The exercise asked at which share of In replaced by Al the lattice parameter b of GaIn2As3 (Imm2) reached 12.602 Å, within 0.030 Å. Calculations with PBEsol in GPAW 26.7.0 were used to answer it. Runs could be carried out only at 0, 25, 50, 75 and 100 %, so the search was restricted to these settings.

At 50 %, the first calculation gave 12.335 Å. As the first value was too low and its trend unknown, a second run was made at 25 %, which gave 12.468 Å. That step moved in the right direction but fell short, so we went on to 0 % and obtained 12.615 Å. The result was close enough to 12.602 Å, within the tolerance, and the search stopped here. Had we wanted exactly 12.602 Å, interpolation between the runs suggested a setting of about 2.2 %.